**Looking through crystals of space group R-3c that contain oxygen for the right band gap**

The question was which of 9 crystals of space group R-3c that contain oxygen has a band gap of 2.8 eV, within 0.2 eV. I calculated the band gap one candidate at a time with HSEsol in VASP 6.6.1. Before these calculations, I relaxed the structures with PBE. Here are the known values of the mean atomic mass for all the candidates.

| candidate | mean atomic mass (u) |
|---|---|
| In2O3 | 55.5 |
| CoCO3 | 23.8 |
| Ag3BO3 | 54.6 |
| Al2O3 | 20.4 |
| LaAlO3 | 42.8 |
| YAlO3 | 32.8 |
| AlInO3 | 38.0 |
| NdAlO3 | 43.8 |
| Rb3CuO2 | 58.7 |

To choose, I relied on what earlier results show for crystals of space group R-3c that contain oxygen: where the mean atomic mass is higher, the band gap is mostly smaller.

The first candidate was NdAlO3, and its band gap came out as 5.0 eV. That is too high, so the next candidate needed a higher mean atomic mass: Rb3CuO2, with 58.7 u. It gave 2.9 eV. That puts it within the tolerance, so I stopped the search with this crystal.